# Finding the strain along [0001] under uniaxial stress at which Al3Pt2 (P-3m1) has the desired mean nearest-neighbour distance

The aim is to find the strain along [0001] under uniaxial stress at which the mean nearest-neighbour distance of Al3Pt2 (P-3m1) comes to 2.518 Å, within 0.001 Å. Calculations with PBEsol in GPAW are used for this. Only the settings -0.5, 0, +0.5 and +1 % are available for runs.

At +0.5 %, the first calculation yields 2.525 Å.
The value obtained is too high. Physically, stretching a crystal usually moves its atoms apart. The search accordingly proceeds to -0.5 %, with a result of 2.511 Å.
Drawing a straight line through the last two results places the target at about 0.00 %. The run is made at 0 %, the nearest setting, and gives 2.518 Å.
The result lies within the tolerance of the target value, so the search is complete after three runs.